For FeCu6GeS8 (F-43m), the question is which pressure brings the volume per atom to 15.761 Å³, within 0.100 Å³. This is answered by calculations with PBEsol in GPAW 26.7.0. Runs are limited to 0, 5, 10 and 20 GPa, and no intermediate settings are available.

We begin at 0 GPa, which gives 17.376 Å³.

Physically, pressure lowers the volume per atom. As the value so far is too high, the next run was made with 10 GPa, which yields 15.809 Å³. This lies within the tolerance, and the search is complete after two runs in total.